The search described here concerns the biaxial strain in the (001) plane at which the volume per atom of Ga4As3P (I-42m) attains 22.35 Å³, allowing a deviation of 0.06 Å³. It relies on calculations with PBE, run in CP2K 2026.2. Only the settings -4.5, -3, -1.5 and 0 % are accessible to calculation.

At 0 %, the first run produces a value of 23.12 Å³.

The result so far is too high. The relation that stretching a crystal usually gives it more volume determines the side on which the search continues, and the calculation at −3 % yields 22.31 Å³.

This agrees with the target within the tolerance, so no further calculation is required.

An interpolation between the runs indicates that exactly 22.35 Å³ corresponds to about −2.85 %.